For ScInO3 (P6_3/mmc), we search for the pressure that gives a volume per atom of 12.54 Å³ within 0.02 Å³. The calculations use PBEsol in GPAW. Only the settings 0, 1.5, 3, 4.5 and 6 GPa are open to calculation.

The search begins at 0 GPa, where the result is 12.81 Å³. The current result is too high. It is known that pressure lowers the volume per atom. The search accordingly steps to 1.5 GPa, where the value becomes 12.69 Å³. From a linear estimate through the last two runs, the target lies at about 3.4 GPa. The closest setting we can use is 3 GPa, which gives 12.58 Å³.

The result approaches the target but does not reach it. A run further on, at 6 GPa, gives 12.38 Å³. Since the results at 3 GPa and 6 GPa bracket the target, the next run is at 4.5 GPa, between the two. It gives 12.48 Å³. The target of 12.54 Å³ lies between the results for 3 GPa and 4.5 GPa, two neighbouring settings, but neither result falls within the tolerance. The closer of the two is 3 GPa, with 12.58 Å³. A straight line between both results reaches the target at about 3.6 GPa.